At which biaxial strain in the (0001) plane does the mean nearest-neighbour distance of Zr2CN (R-3m) come to 2.2957 Å, within a tolerance of 0.0020 Å? This is established through calculations with PET-OMAD-S using UPET. The set of permitted settings comprises -1.5, -0.75, 0, +0.75 and +1.5 % and nothing beyond these.

A first calculation is carried out at 0 % and returns 2.3021 Å. It is known that stretching a crystal usually moves its atoms apart. As the value at this stage is too high, the search proceeds to -0.75 %, which gives 2.2946 Å.

The target is thereby reached within the tolerance, and the search closes after two runs. Interpolation between the runs places the exact value of 2.2957 Å at about -0.640 %.